Si5Ge7 (Cm): finding the share of Si replaced by In that gives the wanted distance to the site's neighbours

Here we look for a share of Si replaced by In that brings the distance to the site's neighbours of Si5Ge7 (Cm) to 2.549 Å. The tolerance is 0.008 Å. The runs use PBEsol in GPAW. Only a fixed set of settings can be run: 0, 6.67, 10 and 20 %.

Our first setting is 20 %. It gives 2.582 Å. The first run sat at one end of the settings, and the value was too high. There is nowhere to go but the other way. So the next run uses 6.67 %, which gives 2.544 Å. This is close enough to the target of 2.549 Å, and we stop after two runs.